**Crystals that contain silicon: finding a match for a target mean nearest-neighbour distance**

Out of 12 crystals that contain silicon, which one has a mean nearest-neighbour distance of 2.45 Å, within 0.03 Å? We calculate mean nearest-neighbour distance one candidate at a time with PBEsol in VASP 6.6.1.

What we do know up front is the mean atomic mass of every candidate:

```
candidate,mean atomic mass (u)
ZrVPd2Si4 (Pmmm),58
Mg2TiSiO6 (R-3),22
Hf4Ta5MoSi6 (P3),118
TiNi2PdSi8 (Cmmm),41
Si2SnN4 (P2_1/m),33
PdPtSiGe (Cm),101
Hf2SiO (R-3m),100
MgCu2SiSe4 (I-42m),62
ZrSi2GeO8 (P-1),29
La2PtSiO6 (R-3),60
Zr2PdWSi4 (Pm),73
Pt4Si3Ge (P2_1/m),117
```

In crystals that contain silicon, the trend from earlier results is that the mean nearest-neighbour distance is mostly larger where the mean atomic mass is higher. We'll let that guide the choice.

1. Our first calculation is for ZrSi2GeO8, and it gives 1.81 Å.
2. This is too low. A crystal with a higher mean atomic mass is next. This is PdPtSiGe, with a mean atomic mass of 101 u. It gives 2.46 Å.

So this is the crystal we were looking for.